How to find the biaxial strain in the (001) plane that gives GaAlN2 (P4/mmm) a wanted minimum direct gap

Our question is simple to state: what biaxial strain in the (001) plane brings the minimum direct gap of GaAlN2 (P4/mmm) to 1.854 eV, to within 0.030 eV? Calculations with PBEsol in Quantum ESPRESSO 7.5 will tell us. Runs are available at -1.6, -0.8, 0, +0.8 and +1.6 % and at no other settings.

To begin, we try 0 %. The result is 2.215 eV.

The value is above the target, but a single run does not show the direction. A second run at -0.8 % gives 2.303 eV.

Wrong way. The next run goes to the other side, at +0.8 %, and yields 2.021 eV.

Drawing a straight line through the last two results, we expect the target near +1.75 %. We run at +1.6 %, the closest setting we can use, and get 1.836 eV.

This lies within the tolerance, so we are done.